Finding the share of Ir replaced by Rh at which Ir (fcc) reaches the wanted shear modulus

Using PBEsol in Quantum ESPRESSO, I looked for the share of Ir replaced by Rh that brings the shear modulus of Ir (fcc) to 191 GPa, to within 3 GPa. I should say that runs are possible at 0, 25, 50, 75 and 100 % and at nothing in between.

The first run, at 50 %, gave 209 GPa.

That is too high, and from one run alone it isn't clear which way to go, so the second run was at 25 %. It gave 225 GPa.

Drawing a straight line through the last two results puts the target at roughly 78 %. The closest setting I could use was 75 %, and it gave 192 GPa.

This result is close enough to 191 GPa, so no further runs are needed. The search took three runs in total.